Using r2SCAN in the unnamed plane-wave code, we searched for the biaxial strain in the (010) plane at which the minimum direct gap of MgGeO3 (Cmcm) equalled 3.5 eV within 0.1 eV. Calculations were limited to the settings -2, -1, 0, +1 and +2 %.

A first run was made at 0 %. It gave 3.7 eV. The value was too high. Since one run could not tell us the direction, we tried −1 % next and obtained 3.9 eV. The linear estimate from the last two runs was about +1.0 %. The closest setting available was +1 %, and it gave 3.5 eV. The result was close enough to 3.5 eV, within the tolerance, and the search stopped here.

The runs, in the order in which they were made, were as follows.

```
strain (%),minimum direct gap (eV)
0,3.7
-1,3.9
1,3.5
```